The aim is the biaxial strain in the (11-20) plane giving BeCd3Se2S2 (P3m1) a minimum direct gap of 0.820 eV, within 0.010 eV, found by PW91 calculations in GPAW 26.7.0. All structures are those obtained by prior relaxation with PBEsol. Values exist only at -0.5, 0, +0.5 and +1 %, with no intermediate settings.

Run one, at 0 %, gives 0.922 eV. The result exceeds the target, and a single run fixes no direction, so a trial at +1 % is made, giving 0.793 eV.

As 0 % and +1 % bracket the target, the intermediate setting +0.5 % is chosen, with 0.858 eV. Neither +0.5 % nor +1 %, adjacent among the available settings, gives a result within the tolerance of the target value, although the target of 0.820 eV lies between them. The best available is +1 %, at 0.793 eV. The straight line joining the two results meets the target at about +0.79 %.